For BN (R3m), we seek the biaxial strain in the (0001) plane giving a maximum zone-centre phonon frequency without LO shift of 1289 cm⁻¹, with a tolerance of 8 cm⁻¹, from rev-vdW-DF2 calculations carried out in VASP 6.6.1. Calculations are available only at -1, 0, +1 and +2 %.

The calculation at 0 %, the starting point, gives 1341 cm⁻¹.

With the value too high and only one point available, the direction is unclear. A second run at +1 % gives 1287 cm⁻¹.

The result meets the target of 1289 cm⁻¹ within the tolerance, ending the search after two runs.